The aim here is to find the pressure that gives Ge2Sn2TeSe3 (P4/mmm) a volume per atom of 25.188 Å³ within 0.040 Å³. All calculations were done with r2SCAN in VASP 6.6.1. Only 0, 0.5, 1 and 2 GPa can be used as settings.

At 0 GPa, the first calculation yields 26.093 Å³. I found the value to be too high. As pressure lowers the volume per atom, the next setting to try was 1 GPa, and it gave 25.628 Å³. Drawing a straight line through the two most recent results puts the target at roughly 1.95 GPa. The nearest setting I can use is 2 GPa. It gives 25.203 Å³. This falls within the tolerance, which ends the search after three runs.